At which thickness of a film with (11-20) faces does the mean nearest-neighbour distance of CdCN2 (R-3m) reach 1.467 Å, within 0.002 Å? You answer this with PET-OMAD-S calculations in UPET. For this task, you pick your runs from 5.3, 8.8, 12.3 and 15.9 Å and from nothing else.

The search begins at 12.3 Å, which gives 1.494 Å. The value is above the target. A single run gives no direction, so you try 8.8 Å next and get 1.486 Å. The value moved toward the target but did not reach it. You continue to 5.3 Å and get 1.468 Å. That meets the target within the tolerance. The search ends here, after three runs.